Which of the crystals of space group P-3m1 that contain bismuth has the desired maximum zone-centre phonon frequency without LO shift?

The task is to find, among 10 crystals of space group P-3m1 that contain bismuth, one whose maximum zone-centre phonon frequency without LO shift equals 103 cm⁻¹ to within 20 cm⁻¹. Candidates are calculated one after another with SevenNet-0, using SevenNet 0.13.0. The table below lists the candidates together with their volume per atom, as obtained in earlier calculations.

| candidate | volume per atom (Å³) |
|---|---|
| Au3Bi2 | 25.0 |
| Ba3SrBi2O9 | 17.5 |
| LaGa2BiO6 | 14.2 |
| VMnBi2 | 23.0 |
| YbMg2Bi2 | 30.8 |
| CaMg2Bi2 | 31.0 |
| LaLu2BiO6 | 16.1 |
| LaAl2BiO6 | 13.4 |
| Ag3Bi2SbS6 | 22.3 |
| LaSc2BiO6 | 15.1 |

For crystals of space group P-3m1 that contain bismuth, earlier work suggests a general tendency: where the volume per atom is larger, the maximum zone-centre phonon frequency without LO shift is mostly lower. The search makes use of this.

The first calculation, for VMnBi2, yields 206 cm⁻¹. Since the value is too high, the next candidate should have a larger volume per atom. Au3Bi2, with 25.0 Å³, gives 106 cm⁻¹. This is the crystal the search was meant to find, and it took two runs to reach it.